Ga2Se3 (R-3c): finding the pressure that gives a target mean nearest-neighbour distance

Using PBEsol in VASP, we searched for the pressure at which Ga2Se3 (R-3c) has a mean nearest-neighbour distance of 2.5148 Å, within 0.0010 Å. Only 0, 0.5, 1 and 2 GPa are available as settings for the runs.

Starting at 0 GPa, we obtain 2.5261 Å.

The current result is too high. Because pressure usually brings the atoms closer together, the search moved to 1 GPa, which gave 2.5148 Å.

This lies within the tolerance, which ends the search after two runs.